The question addressed is which of 11 crystals with the cubic perovskite structure that contain oxygen reaches a density of 6.5 g/cm³, within 0.1 g/cm³. The density is obtained candidate by candidate from PBEsol calculations in ABINIT. The candidates are listed below together with their mean atomic mass, which is known beforehand.

```json
[
  {"candidate": "LaGaO3", "mean atomic mass (u)": 51.3},
  {"candidate": "BaTiO3", "mean atomic mass (u)": 46.6},
  {"candidate": "CaTiO3", "mean atomic mass (u)": 27.2},
  {"candidate": "LiTaO3", "mean atomic mass (u)": 47.2},
  {"candidate": "NaNbO3", "mean atomic mass (u)": 32.8},
  {"candidate": "KNbO3", "mean atomic mass (u)": 36.0},
  {"candidate": "TiSnO3", "mean atomic mass (u)": 42.9},
  {"candidate": "LiNbO3", "mean atomic mass (u)": 29.6},
  {"candidate": "CeGaO3", "mean atomic mass (u)": 51.6},
  {"candidate": "YAlO3", "mean atomic mass (u)": 32.8},
  {"candidate": "CaSnO3", "mean atomic mass (u)": 41.4}
]
```

For crystals with the cubic perovskite structure that contain oxygen, earlier results indicate that the density is mostly higher where the mean atomic mass is higher. This trend is used to choose the next candidate.

The first candidate is CaTiO3, with a calculated density of 4.0 g/cm³. This is too low, so a crystal with a higher mean atomic mass is taken next. The choice is BaTiO3, with a mean atomic mass of 46.6 u, and it gives 6.2 g/cm³. According to a linear estimate based on the last two results, the target corresponds to a mean atomic mass of about 49.2 u. LiTaO3, at 47.2 u, is the closest candidate remaining and gives 6.4 g/cm³. Accordingly, this is the crystal sought, and the search is concluded.